Which of 9 crystals of space group R-3m that contain nitrogen has a density of 11.47 g/cm³, within 0.20 g/cm³? To find out, we calculate the density of one candidate after another with PBE in the unnamed code.

Known values of the mean atomic mass for the candidates are collected in this table.

| candidate | mean atomic mass (u) |
|---|---|
| B4N3 | 12.2 |
| ZrWN2 | 75.8 |
| AlGa3N2 | 44.0 |
| YAl2N3 | 30.8 |
| NbN2 | 40.3 |
| LaAl3N2 | 41.3 |
| CaZnC2N2 | 26.2 |
| Li3ZrN2 | 23.3 |
| CrPdN2 | 46.6 |

Among crystals of space group R-3m that contain nitrogen, a higher mean atomic mass has mostly gone together with a higher density in earlier results. The search uses this as a guide.

The first candidate is CaZnC2N2, and its density comes out as 2.58 g/cm³. That is below the target, so we choose ZrWN2, whose mean atomic mass of 75.8 u is higher. It gives 11.37 g/cm³. This is the crystal that was looked for, so the search ends here.